A wanted lattice parameter a for TiB2 (P6/mmm) by adjusting the share of Ti replaced by V

At which share of Ti replaced by V does the lattice parameter a of TiB2 (P6/mmm) reach 2.9807 Å, within 0.0020 Å? Runs with PET-OMAD-S in UPET answer this. The available settings are 0, 33.3, 66.7 and 100 %. No other setting can be run.

At 33.3 %, the first calculation gives 3.0019 Å. That is too high, and one run does not show which way to go, so a second run follows at 100 %. It gives 2.9817 Å. Since the result is within the tolerance, the search ends.